# Sc2GaInO6 (P-3m1): setting the band gap by biaxial strain in the (0001) plane

At what biaxial strain in the (0001) plane does the band gap of Sc2GaInO6 (P-3m1) reach 1.95 eV, within 0.03 eV? Calculations with PW91 in SIESTA 5.4.2 answer this. Structure relaxation was done separately, with PBEsol. Each run must use one of the listed settings. These are -1.6, -0.8, 0, +0.8 and +1.6 %.

Run one is at 0 %. It yields 2.21 eV. Too high, then. With one run, the direction is not yet clear. We try -0.8 % next and get 2.34 eV.

Next comes a linear estimate. The last two runs point to about +1.60 %. At +1.6 %, the closest setting, the result is 1.97 eV. That is close enough to 1.95 eV. The search stops after three runs.